Choosing the biaxial strain in the (0001) plane that gives Bi2TeSeS (R3m) a wanted mean nearest-neighbour distance

The question is at which biaxial strain in the (0001) plane the mean nearest-neighbour distance of Bi2TeSeS (R3m) reaches 2.9453 Å, within 0.0008 Å. Calculations with PBE+D3(BJ) in VASP answer it. Calculations are available only at -1, -0.5, 0, +0.5 and +1 %.

At -1 %, the first run gives 2.9397 Å. The last value was too low. It is known that stretching a crystal usually moves its atoms apart. We therefore try 0 %. With this setting the result is 2.9479 Å. Drawing a straight line through the last two results gives about -0.32 % for the target. The nearest setting available is -0.5 %. It yields 2.9438 Å. Between -0.5 % and 0 % the result passes the target of 2.9453 Å. Neither of these neighbouring settings lands within the tolerance. There is no further setting between them. The closest is -0.5 %, giving 2.9438 Å. Linear interpolation places the target at about -0.32 %.

The table below lists all runs described above, in the order in which they were made.

```
strain (%),mean nearest-neighbour distance (Å)
-1,2.9397
0,2.9479
-0.5,2.9438
```